The target is a mean nearest-neighbour distance of 2.5769 Å for TiNbSi2Ge2 (F222), within 0.0006 Å, and the setting to be found is the strain along [010] under uniaxial stress. All runs use PET-MAD-S 1.6 in UPET. Only the settings -2, -1, 0, +1 and +2 % can be used for the calculations.

Starting at 0 %, the calculation gives 2.5801 Å.

The value is above the target. With only one run it is not yet clear which direction lowers it, so the next run is at -1 %, which gives 2.5829 Å.

A straight line through the last two runs reaches the target at about +1.1 %. The nearest available setting is +1 %, which gives 2.5772 Å.

This is within the tolerance, so the search ends here after three runs.

The following table gives each run in turn, in the same order as the calculations were done.

```
strain (%)	mean nearest-neighbour distance (Å)
0	2.5801
-1	2.5829
1	2.5772
```